Screening crystals that contain copper for a target degree of spin polarisation near the Fermi level

This section describes a search among 12 crystals that contain copper for one whose degree of spin polarisation near the Fermi level equals 58 %, within 2 %. Each candidate is calculated individually with LDA in Quantum ESPRESSO. Prior to these calculations, all structures were relaxed with PBEsol.

The mean atomic mass is already known for each candidate and is listed in the following table.

<table>
<tr><th>candidate</th><th>structure</th><th>mean atomic mass (u)</th></tr>
<tr><td>Co3Cu</td><td>P4/mmm</td><td>60.09</td></tr>
<tr><td>Al2Co3Cu3</td><td>Amm2</td><td>52.68</td></tr>
<tr><td>CoNi2Cu</td><td>P-6m2</td><td>59.97</td></tr>
<tr><td>La2CoCuSb4</td><td>P-4m2</td><td>110.92</td></tr>
<tr><td>CoCuW6</td><td>Pm-3</td><td>153.19</td></tr>
<tr><td>MnCu2Sb</td><td>Heusler</td><td>75.95</td></tr>
<tr><td>NiCu2Ru</td><td>P4/mmm</td><td>71.71</td></tr>
<tr><td>CoCu3</td><td>C2/m</td><td>62.39</td></tr>
<tr><td>CdCuSn2O6</td><td>R3</td><td>50.94</td></tr>
<tr><td>Co2NiCu</td><td>I4/mmm</td><td>60.03</td></tr>
<tr><td>Ni2CuAgPd2</td><td>Amm2</td><td>83.61</td></tr>
<tr><td>CoCuAgSn</td><td>F-43m</td><td>87.26</td></tr>
</table>

Among crystals that contain copper, a higher mean atomic mass has mostly been found together with a lower degree of spin polarisation near the Fermi level in earlier results, and the search is directed accordingly.

The search begins with Co2NiCu. Its degree of spin polarisation near the Fermi level is calculated to be 73 %. Since the result exceeds the target, the next candidate should have a higher mean atomic mass. MnCu2Sb, at 75.95 u, is selected and yields 47 %. A straight line through the last two results places the target at a mean atomic mass of about 69.21 u. Of the remaining candidates, NiCu2Ru comes closest, at 71.71 u, and gives 41 %. Against the expected trend, NiCu2Ru lies further from the target than before. The mean atomic mass evidently does not determine the result alone, and the search proceeds. As the result is too low, a candidate with a lower mean atomic mass is taken next. For Co3Cu (60.09 u), the calculation gives 72 %. A linear estimate from the two most recent results puts the target near a mean atomic mass of 65.34 u. The nearest remaining candidate is CoCu3 (62.39 u), which yields 57 %. This crystal meets the criterion, and no further candidates need to be examined.